# Crystals of space group P3m1 screened for effective hole mass

Among 10 crystals of space group P3m1, I searched for one with an effective hole mass of 0.39 mₑ, within 0.02 mₑ. The calculations used SCAN in GPAW 26.7.0, one candidate per run. Earlier calculations give the minimum direct gap of each candidate. Here they are:

| candidate | minimum direct gap (eV) |
|---|---|
| Zn2Be2SeS3 | 2.8 |
| ScBN2 | 2.5 |
| Zn2Cd2SeS3 | 1.6 |
| Zn2TeS | 0.7 |
| Al2SbAs | 0.7 |
| GaInN2 | 0.6 |
| AlBN2 | 5.6 |
| Zn2TeSe | 0.9 |
| Cd2TeS | 0.4 |
| InBN2 | 1.2 |

Earlier results tell us something about crystals of space group P3m1. When the minimum direct gap is larger, the effective hole mass is mostly larger too. I relied on that. Zn2TeS came first. Its effective hole mass is 0.28 mₑ. The result is below the target. I moved to a crystal with a larger minimum direct gap, Zn2Cd2SeS3 with 1.6 eV. It comes out at 0.39 mₑ. That settles it, after two runs in total.